Which of 9 sheets that contain antimony has an ionisation energy of 5.26 eV, within 0.06 eV? The ionisation energy is calculated for one candidate at a time, with PBE0@PBE in GPAW. Before these calculations, all structures were relaxed with PBE+D3(BJ). Earlier calculations give the band gap for every candidate, as shown in the table.

| candidate | form | band gap (eV) |
|---|---|---|
| Sb2S3 | single layer | 2.444 |
| Bi5SbTe9 | 2 layers | 1.320 |
| CdSbSe3 | single layer | 2.298 |
| BiSbI6 | 2 layers | 3.378 |
| Sb2Se3 | 2 layers | 1.829 |
| BiSbBr6 | single layer | 4.007 |
| BiSbTeSe2 | parallel, Se over Te | 1.462 |
| Bi3SbTe6 | single layer | 1.958 |
| SbAsTe2S | single layer | 1.738 |

Earlier results for sheets that contain antimony show that those with a larger band gap mostly have a higher ionisation energy. This guides the choice of candidates.

We start with Sb2Se3, which gives 5.60 eV. This is too high, so a crystal with a smaller band gap is tried next: BiSbTeSe2, whose band gap is 1.462 eV. It gives 5.75 eV. The result for BiSbTeSe2 moved away from the target, against the rule of thumb, so the band gap does not account for everything. The search goes on. To bring the value down, the search moves to a smaller band gap. With 1.320 eV, Bi5SbTe9 is chosen, and it gives 5.30 eV. This is the crystal that was sought, and no further candidates need to be checked.